We look for the biaxial strain in the (0001) plane that brings the density of ScGaIn4N6 (P3m1) to 5.97 g/cm³, allowing a deviation of 0.01 g/cm³. The runs are SevenNet-0 calculations carried out in SevenNet 0.13.0. Here the available settings are 0, +0.5, +1 and +1.5 %, and results exist for no others.

At 0 %, the first run gives a value of 6.03 g/cm³. We know that stretching a crystal usually lowers its density. With the value so far too high, this tells us to continue with +0.5 %, and that run yields 6.00 g/cm³. On a straight line through the last two points, the target lies at about +1.00 %. The closest setting we can use is +1 %, and there the result is 5.96 g/cm³. Since this lies within the tolerance of the target value, we stop here, having made three runs in total.